Which of 8 crystals of space group I-42d has a lattice thermal conductivity at 300 K of 12.2 W/(m K), to within 1.0 W/(m K)? To answer this, the lattice thermal conductivity at 300 K is calculated candidate by candidate with PBEsol, using VASP 6.6.1.

The starting point is the Debye temperature of the candidates, taken from earlier calculations and given in the following table.

```
candidate  elastic Debye temperature (K)
InBN2                                671
GaAlN2                               726
In2BiAs                              180
GaAlAs2                              353
GaAgTe2                              187
MgSiAs2                              320
CdGeAs2                              258
GaAlP2                               472
```

Since earlier results for crystals of space group I-42d show a higher lattice thermal conductivity at 300 K mostly accompanying a higher Debye temperature, this relation serves as a guide in the search.

1. As the first candidate we take GaAlP2. Its lattice thermal conductivity at 300 K comes out at 39.9 W/(m K).
2. Because the last result is too high, we move to CdGeAs2, whose Debye temperature of 258 K is lower. The calculation yields 6.8 W/(m K).
3. The straight line through the last two results hits the target near 293 K in Debye temperature. Of the crystals left, MgSiAs2 is nearest, with 320 K. It comes out at 11.6 W/(m K).

That agrees with the target of 12.2 W/(m K) closely enough, so this is the crystal in question, and the search stops.